# Search for the biaxial strain in the (0001) plane that gives HfSiC2 (P6_3mc) the wanted band gap

Using CP2K 2026.2 with PBE, a series of runs for HfSiC2 (P6_3mc) was made to locate the biaxial strain in the (0001) plane that gives a band gap of 0.809 eV to within 0.020 eV. Prior to computing the properties, each structure was relaxed with PBEsol. Only the settings -2.25, -1.5, -0.75 and 0 % were accessible in the calculations.

Starting at 0 %, the calculation yields 1.075 eV. At the outermost setting the value already exceeded the target, which leaves settings on one side only. Of these, -0.75 % is run next, with a result of 0.945 eV. Joining the last two runs by a straight line gives an estimate of about -1.53 %, and the closest setting that can be used, -1.5 %, gives 0.819 eV. With this value inside the tolerance, the search is complete.